# Selecting from crystals that contain aluminium a crystal with a wanted effective hole mass

Exercise: which of 13 crystals that contain aluminium has an effective hole mass of 1.841 mₑ, within 0.070 mₑ? The effective hole mass is calculated with PBEsol in SIESTA, one candidate at a time. Structures: relaxed with PBE before the calculations reported here. Below, minimum direct gap for each candidate, taken from earlier calculations.

| candidate | minimum direct gap (eV) |
|---|---|
| TaAlSi2O8 (I-4m2) | 4.05 |
| TaAlSn2O6 (P4/mmm) | 1.09 |
| Al5As4P (I-4m2) | 1.53 |
| YScAl2Ga4N8 (I-4m2) | 2.20 |
| Sc2AlGaO6 (R3) | 4.34 |
| Al5InN6 (R3) | 2.90 |
| CaAl2S4 (spinel) | 2.56 |
| Al2Ga3P5 (I-4m2) | 1.45 |
| YAlO3 (R-3c) | 5.03 |
| Al2Ga2SiO8 (C2/m) | 3.10 |
| Al2Ga4As3P3 (Cm) | 1.01 |
| Sc3Al3In2N8 (Pm) | 1.78 |
| NbAlPb2O6 (P4/mmm) | 0.82 |

Earlier results for crystals that contain aluminium show that a larger minimum direct gap mostly goes with a larger effective hole mass. This guides the choice. Candidate 1 is Al2Ga4As3P3, which gives 0.223 mₑ. This is too low, so a crystal with a larger minimum direct gap comes next: Al2Ga2SiO8, with a minimum direct gap of 3.10 eV. It gives 3.422 mₑ. A straight line through the last two results puts the target at a minimum direct gap of about 2.07 eV. Of the crystals left, YScAl2Ga4N8 comes nearest (2.20 eV), and it gives 1.481 mₑ. Linear estimate from the last two results: a minimum direct gap of about 2.37 eV. The closest remaining candidate is CaAl2S4, at 2.56 eV. It gives 1.832 mₑ. This is the crystal sought, found after four runs.